A target effective hole mass among crystals that contain carbon

The search here runs through 12 crystals that contain carbon, looking for an effective hole mass of 1.1 mₑ within 0.1 mₑ. Each candidate is calculated in turn with PBEsol, using VASP 6.6.1. Each candidate's band gap has been calculated before, and the values are listed below.

| candidate | structure | band gap (eV) |
|---|---|---|
| NaLuC4 | Cm | 2.1 |
| LiAg3C2O6 | P1 | 0.9 |
| Ca2HgC3N6 | C2/m | 1.6 |
| Rb2CO3 | P6_3/mcm | 3.8 |
| Sc2C3N6 | C2/m | 1.7 |
| Ca3Mg5C16 | Fmmm | 1.7 |
| VInGeC | R3m | 0.3 |
| Li4Al3GaC4 | P-43m | 1.0 |
| Cs2CO3 | P6_3/mcm | 3.3 |
| Na3AlSeC | Ima2 | 0.5 |
| PbCO3 | Pnma | 3.2 |
| Si3CO8 | C2/m | 3.1 |

Among crystals that contain carbon, a larger band gap has mostly gone together with a larger effective hole mass in earlier results, and that pattern guides the search.

The first candidate is Li4Al3GaC4, and its effective hole mass comes out as 0.5 mₑ. To bring the value up, a crystal with a larger band gap is chosen: Sc2C3N6, at 1.7 eV. It gives 1.1 mₑ. Finally, Sc2C3N6 hits the mark with 1.1 mₑ, and no further runs are needed.